Searching crystals that contain germanium for a target transverse speed of sound

Which of 9 crystals that contain germanium had a transverse speed of sound of 1.83 km/s, within 0.08 km/s? To find out, we calculated the transverse speed of sound of one candidate at a time, using SevenNet-0 in SevenNet. Before starting, we collected the volume per atom of every candidate from earlier calculations, as shown in the following table.

```
candidate          volume per atom (Å³)
Y2SiGeO7 (Cm)                     14.00
HfGe (rock salt)                  20.02
Ge6SeS5 (P2/m)                    21.04
Ba3Cu3SiGe2 (R32)                 26.59
GeSnSeS3 (Ima2)                   23.45
ZrHfGe2O8 (Cm)                    13.32
CoNiSiGe (Pmc2_1)                 12.66
Li8TiGeO8 (Amm2)                  10.14
Mg2ZrGeO6 (R3)                    11.01
```

Our choice was guided by earlier results for crystals that contain germanium. In those, a larger volume per atom had mostly come with a lower transverse speed of sound.

As the first candidate we took GeSnSeS3. The result was 2.04 km/s.

We were above the target. Following the rule of thumb, we tried Ba3Cu3SiGe2, whose volume per atom of 26.59 Å³ is larger. The result was 1.75 km/s.

This crystal met the target of 1.83 km/s within the tolerance, so we stopped.